One of 13 crystals of four elements is wanted whose longitudinal speed of sound is 6.285 km/s within 0.200 km/s. The longitudinal speed of sound comes from PET-MAD-S 1.6 runs in UPET, one crystal per run. For every candidate, the mean nearest-neighbour distance is already available from previous calculations and is listed below.

```
candidate	mean nearest-neighbour distance (Å)
Sc4ZnCdSe8 (C2)	2.5354
NaNbSeS (P-6m2)	2.6281
Ti6V3WSi6 (P312)	2.5215
VInPb2O6 (Amm2)	1.9615
Ca3ZrHf2N6 (C2/m)	2.2936
GaTlAsP (Pmm2)	2.4785
Sc2AlInN4 (R3m)	2.1892
Zn3HgTe3Se (Cm)	2.5938
AgRu5WMo (Amm2)	2.6649
RbSr2AsI2 (P-6m2)	3.3549
Al6GaAs6P (Cm)	2.4353
Ga4SbAs4N (R3m)	2.3432
Al4GaInN6 (Pm)	1.9103
```

Earlier results for crystals of four elements show that those with a larger mean nearest-neighbour distance mostly have a lower longitudinal speed of sound. This guides the choice of candidates. The calculation for Zn3HgTe3Se, the first candidate, yields 3.472 km/s. The value falls short of the target, so the next candidate has a smaller mean nearest-neighbour distance. VInPb2O6, at 1.9615 Å, gives 3.751 km/s. Since that is too low, Al4GaInN6, with a smaller mean nearest-neighbour distance of 1.9103 Å, is next. Result: 8.611 km/s. The search for the target of 6.285 km/s ends without a result. Based on the results and the guiding rule, the mean nearest-neighbour distance should be between 1.9103 Å and 1.9615 Å. None of the untried candidates has a value there. The best result was 8.611 km/s, for Al4GaInN6.